# Screening crystals of three elements for a target formation energy

The question here is which of 12 crystals of three elements has a formation energy of -1.7186 eV/atom, within 0.0600 eV/atom. The formation energy is calculated one candidate at a time with SevenNet-l3i5+D3(BJ) in SevenNet. For all candidates, the mean atomic mass is known in advance. The values are as follows.

| candidate | mean atomic mass (u) |
|---|---|
| In2Ge2O7 (C2/m) | 44.3 |
| CdSiAs2 (I-42d) | 72.6 |
| CdSnO3 (R32) | 55.8 |
| AlInO3 (Imma) | 38.0 |
| SiGe2P3 (Cm) | 44.4 |
| HfRhSb (half-Heusler) | 134.4 |
| Ga6TeSe5 (Cm) | 78.4 |
| GaAgSe2 (I-42d) | 83.9 |
| BiSbTe3 (P2/m) | 142.7 |
| Zr2Hf3S10 (C2/m) | 69.2 |
| YGaN2 (C2/m) | 46.7 |
| GaInS2 (R3m) | 62.2 |

Since earlier results for crystals of three elements show that a higher mean atomic mass mostly goes with a higher formation energy, the mean atomic mass serves as a guide in this search. We start with AlInO3, which gives -2.2972 eV/atom. This is too low, so a crystal with a higher mean atomic mass is next: GaInS2, whose mean atomic mass is 62.2 u. It gives -0.6305 eV/atom. A straight line through the last two results places the target at a mean atomic mass of about 46.4 u. The closest remaining candidate is YGaN2 (46.7 u), which gives -0.9694 eV/atom. The result lies above the target. We therefore move to a lower mean atomic mass and calculate In2Ge2O7 (44.3 u), which yields -1.6916 eV/atom. The search ends with In2Ge2O7, whose result of -1.6916 eV/atom meets the target after four runs.